# Progress on screening crystals that contain fluorine by band gap on the k-point mesh

We have 12 crystals that contain fluorine and want one whose band gap on the k-point mesh is 2.9 eV, give or take 0.1 eV. The band gap on the k-point mesh is calculated with PBE+U in VASP, one candidate at a time. Zero stands for any gap under 0.1 eV.

Earlier calculations already give the formation energy of each candidate, listed below.

```
candidate           formation energy (eV/atom)
Na2CrPtF7 (Cc)                          -2.460
RbVO2F2 (Pnma)                          -2.715
Rb4Mg3NiF12 (Cmmm)                      -3.306
Rb2Cd3NiF10 (P-1)                       -2.546
RbK2FeF6 (P2_1/c)                       -2.947
V3PbO4F6 (Fm-3m)                        -2.542
KCrO2F (P2_1/m)                         -2.064
CsMnFeF6 (Imma)                         -2.923
CsScCoF6 (Imma)                         -3.416
MnTl4AgF9 (Pmc2_1)                      -2.144
FeCoF5 (P2_1/c)                         -2.502
TlNi2PbF9 (C2/c)                        -2.326
```

For crystals that contain fluorine, past results suggest that a smaller band gap on the k-point mesh usually comes with a higher formation energy. We pick candidates with that in mind.

Starting with V3PbO4F6, we get a band gap on the k-point mesh of 0.0 eV. To bring the value up to the target, we chose a crystal with a lower formation energy, namely CsScCoF6 at -3.416 eV/atom. The result is 3.4 eV. The straight line through the last two results reaches the target at a formation energy of about -3.287 eV/atom, so Rb4Mg3NiF12, with -3.306 eV/atom, is next. It comes out at 5.2 eV. For Rb4Mg3NiF12 the result moved away from the target, which shows that the formation energy alone does not settle it. The search continues. To bring the value down to the target, we chose a crystal with a higher formation energy, namely Rb2Cd3NiF10 at -2.546 eV/atom. The result is 2.9 eV. So this is the crystal we were looking for, and the search ends after four runs.